**Searching among crystals that contain aluminium for a given band gap**

Using PBE in CP2K, we calculate the band gap of 10 crystals that contain aluminium one at a time until one reaches 2.54 eV, within 0.10 eV. All structures had been relaxed with PBEsol before the properties were calculated with a different method. The following list gives the known mean atomic mass for all candidates.

\begin{tabular}{lr}
\hline
candidate & mean atomic mass (u) \\
\hline
Al2CoO4 (spinel) & 25 \\
Al3InO6 (Cm) & 29 \\
Al4CuAu (Cccm) & 61 \\
YAlGa2N4 (P3m1) & 39 \\
Sc2Al2GaInN6 (P1) & 34 \\
Al2PdPt (P4/mmm) & 89 \\
AlInO3 (R-3c) & 38 \\
AlGa2N3 (P6\_3mc) & 35 \\
Al8Sb4AsP3 (R3m) & 54 \\
Al2Ga4AsP5 (Pmm2) & 47 \\
\hline
\end{tabular}

Since earlier results for crystals that contain aluminium show that a higher mean atomic mass mostly comes with a smaller band gap, we choose the next candidate with this in mind. The search starts with Al2PdPt, for which the result is 0.00 eV. That is too low, so the next candidate should have a lower mean atomic mass: Al2Ga4AsP5, with 47 u, which gives 1.53 eV. The result is too low, so we pick Al3InO6, which has a lower mean atomic mass of 29 u. Its calculation gives 3.20 eV. On a straight line through the last two points, the target corresponds to a mean atomic mass of about 36 u. We therefore take AlGa2N3, whose mean atomic mass of 35 u is the closest left, and obtain 2.53 eV. This crystal satisfies the target of 2.54 eV, which ends the search.